# Finding the biaxial strain in the (11-20) plane at which Mg6ZnO7 (R-3m) has the desired effective hole mass

This search concerns Mg6ZnO7 (R-3m): which biaxial strain in the (11-20) plane brings its effective hole mass to 1.60 mₑ, within 0.01 mₑ? Each run is a calculation with PBE in VASP. Runs can be carried out at the following settings only: -0.5, 0, +0.5 and +1 %.

The first run, at +0.5 %, gives 1.67 mₑ. The value is too high, but a single run does not indicate the direction. A second run at +1 % gives 1.60 mₑ. The target is 1.60 mₑ, and this result falls within the tolerance. The search ends after two runs.